**Determination of the biaxial strain in the (001) plane that gives Si5GeN8 (Pm) a prescribed minimum direct gap**

The minimum direct gap of Si5GeN8 (Pm) depends on the biaxial strain in the (001) plane. The setting at which it reaches 6.125 eV, within 0.020 eV, is located here by calculations with PBE0@PBE in GPAW. The crystal structures had previously been relaxed with PBE, and these calculations were made on the relaxed structures. Calculations can be performed only at the following settings: 0, +1, +2 and +3 %.

Starting at 0 %, one obtains 6.363 eV. A value that is too high at the extreme setting used first confines the search to one side. Accordingly, the next run is made at +1 % and gives 6.259 eV. On a linear estimate from the preceding two runs, the target should be met near +2.3 %. The next run is at +2 %, the nearest setting available, and gives 6.125 eV. This result agrees with the target of 6.125 eV within the tolerance, and the search ends after three runs.